Target for Bi2TeI (R-3m): density of 7.878 g/cm³, tolerance 0.007 g/cm³. The setting varied is biaxial strain in the (0001) plane. Calculations use CHGNet 0.3.0+D3(BJ) in the chgnet package. Runs are possible only at -1.5, -0.75, 0, +0.75 and +1.5 %.

Starting at 0 %: 7.796 g/cm³. As stretching a crystal usually lowers its density, a value that is too low calls for a step toward -1.5 %. That run gives 7.877 g/cm³. The target is met within tolerance after two runs. No further runs.